Search over the strain along [010] under uniaxial stress for a target density in TiTa2VC4 (C2/m)

The target is a density of 10.21 g/cm³ ± 0.01 g/cm³ for TiTa2VC4 (C2/m). The strain along [010] under uniaxial stress is varied and each setting is evaluated with PBEsol in GPAW. Calculations are available only at the following settings: -2.4, -1.2, 0, +1.2 and +2.4 %.

An initial run at 0 % gives 10.34 g/cm³. The result so far is too high. Given that stretching a crystal usually lowers its density, +1.2 % is chosen next and yields 10.27 g/cm³. Taking the last two results as linear gives about +2.2 % for the target. The nearest available setting is +2.4 %, with 10.21 g/cm³. As this is within tolerance of the target value, no further runs are needed.